Tuning the maximum zone-centre phonon frequency without LO shift of BaTiO3 (P4mm) through the strain along [100] under uniaxial stress

Using PBEsol in the unnamed code, we search for the strain along [100] under uniaxial stress at which the maximum zone-centre phonon frequency without LO shift of BaTiO3 (P4mm) equals 511.24 cm⁻¹ to within 0.80 cm⁻¹. We should keep in mind that runs are possible only at -2, -1, 0, +1 and +2 %.

At 0 %, the first calculation gives a value of 519.36 cm⁻¹. The value is above the target, but from one run alone we cannot tell in which direction to go. A second run at -2 % gives 536.50 cm⁻¹.

Fitting a straight line to the last two points, we expect the target at about +0.9 %, so the next run is at +1 %, the nearest available setting. It yields 513.63 cm⁻¹. Going on in the same direction, to +2 %, because the last step did not go far enough, we obtain 509.65 cm⁻¹. No available setting meets the target of 511.24 cm⁻¹. It lies between the results for +1 % and +2 %, which are neighbours, but both miss the tolerance. Of these, +2 % comes closest with 509.65 cm⁻¹, and linear interpolation places the target at about +1.6 %.

The table below collects all of the runs just described, listed in the order in which they were carried out.

\begin{tabular}{lr}
\hline
strain (\%) & max. phonon at Γ, no LO shift (cm⁻¹) \\
\hline
0 & 519.36 \\
-2 & 536.50 \\
1 & 513.63 \\
2 & 509.65 \\
\hline
\end{tabular}